# Searching crystals of space group P4mm that contain phosphorus for a wanted volume per atom

Which of 11 crystals of space group P4mm that contain phosphorus has a volume per atom of 13.32 Å³, within 0.50 Å³? We calculate the volume per atom for one candidate at a time. Each run uses PET-OMat-S in UPET. Each candidate comes with a known mean atomic mass. Here are the values.

| candidate | mean atomic mass (u) |
|---|---|
| Ba2Pd4Sb3P | 110 |
| Hf2Si2PI | 95 |
| Ba2Pd4Ge3P | 95 |
| BaPd2AsP | 91 |
| Cr2Cu2AsP | 56 |
| Sr2GaPN4 | 41 |
| Hf2Si2PCl | 80 |
| Fe2Cu2AsP | 57 |
| CsTi2PC | 54 |
| Ba2Pd4Bi3P | 136 |
| Ba2Pd4As3P | 96 |

For crystals of space group P4mm that contain phosphorus, earlier results link two properties. A higher mean atomic mass mostly comes with a larger volume per atom. We pick candidates with this in mind. Ba2Pd4As3P is calculated first. Its volume per atom is 22.37 Å³. This is too high. So we pick a crystal with a lower mean atomic mass: Sr2GaPN4, with 41 u. It gives 13.62 Å³. The result is close enough to the target. This crystal is the answer.